Which of 9 crystals that contain beryllium has a longitudinal speed of sound of 3.466 km/s, within 0.090 km/s? The longitudinal speed of sound is calculated for one candidate at a time, with PET-OMat-S+D3(BJ) in UPET. For all candidates, the mean atomic mass is known in advance. The values are as follows.

```
candidate             mean atomic mass (u)
Zn2BeSe2S (Imm2)                        55
Zn2BeS3 (P3m1)                          39
MgZn3Be2Se6 (P31m)                      59
NaBeBi (P6_3/mmc)                       80
BeCd2Te2Se (P3m1)                       95
Zn4Be2Cd3Hg3S12 (Cm)                    67
BeTe2 (Pa-3)                            88
BeWO4 (F-43m)                           43
ZnBeCdHgS4 (Cm)                         64
```

The search was guided by earlier results for crystals that contain beryllium. In these, the longitudinal speed of sound is mostly lower where the mean atomic mass is higher.

1. The first candidate is Zn4Be2Cd3Hg3S12. Its longitudinal speed of sound is 4.284 km/s.
2. This is too high. A crystal with a higher mean atomic mass is next. This is NaBeBi, with a mean atomic mass of 80 u. It gives 3.604 km/s.
3. A linear estimate from the last two results gives a mean atomic mass of about 83 u. The closest remaining crystal is BeTe2, at 88 u. Its result is 3.980 km/s.
4. For BeTe2, the value went the wrong way. So the mean atomic mass alone does not decide the result. The search goes on. Since the value is too high, the next candidate should have a higher mean atomic mass. We chose BeCd2Te2Se, with 95 u, and found 3.499 km/s.

This crystal is therefore the one sought.